The density of Y3ScCu4 (Im-3m) is to be brought to 6.18 g/cm³, within 0.01 g/cm³, by adjusting the biaxial strain in the (111) plane. All runs use PBEsol in GPAW. The admissible settings are limited to -1, -0.5, 0, +0.5 and +1 %.

A first calculation is made at 0 %, with the result 6.11 g/cm³. At this stage the result is too low. It is known that stretching a crystal usually lowers its density. The search therefore moves to -1 %, where the value is 6.18 g/cm³. With this result inside the tolerance, the search stops.